This section looks for a crystal among 9 crystals of space group R3m whose mean nearest-neighbour distance is 2.38 Å, within 0.03 Å. Candidates are calculated one after another with PET-OMat-S in UPET.

The mean atomic mass is already known for every candidate and is listed below.

| candidate | mean atomic mass (u) |
|---|---|
| Hg5Se2S3 | 126 |
| AlInP2 | 51 |
| Ge2Sn3C9 | 44 |
| HgPb4Te4Se | 162 |
| Ge2Sn3Pb9 | 169 |
| SnPbO3 | 75 |
| AlGa4P5 | 46 |
| In4Sb3As | 112 |
| RbYb2TlSe2S2 | 107 |

The choice of candidates follows a pattern seen in earlier results for crystals of space group R3m: a higher mean atomic mass mostly comes with a larger mean nearest-neighbour distance.

First in line is RbYb2TlSe2S2, with a mean nearest-neighbour distance of 2.91 Å. Too high. The search turns to AlGa4P5, whose mean atomic mass of 46 u is lower, and finds 2.38 Å. The search ends here, since this crystal meets the target of 2.38 Å.